We look for a crystal among 10 crystals of space group P3m1 with a mean nearest-neighbour distance of 3.08 Å, to within 0.02 Å. Each run covers one candidate, with TPSS in VASP.

The mean atomic mass is available for all candidates:

| candidate | mean atomic mass (u) |
|---|---|
| ZrNb2VN4 | 48.0 |
| Al2GaSbAs2 | 65.9 |
| Si3Sn | 50.7 |
| TiSiC2 | 25.0 |
| LaLuO3 | 72.4 |
| HfSiC2 | 57.6 |
| CaGaSiH | 34.7 |
| ZrSiC2 | 35.8 |
| Al2Ga3InAs6 | 69.0 |
| K2GeSnSb2 | 85.5 |

Among crystals of space group P3m1, a higher mean atomic mass has mostly gone with a larger mean nearest-neighbour distance in earlier results, and the choice follows this.

Al2GaSbAs2 comes first and gives 2.51 Å. Since the value is too low, we pick K2GeSnSb2, whose mean atomic mass is higher at 85.5 u. The result is 3.07 Å. This crystal is therefore the one looked for. Search complete after two runs.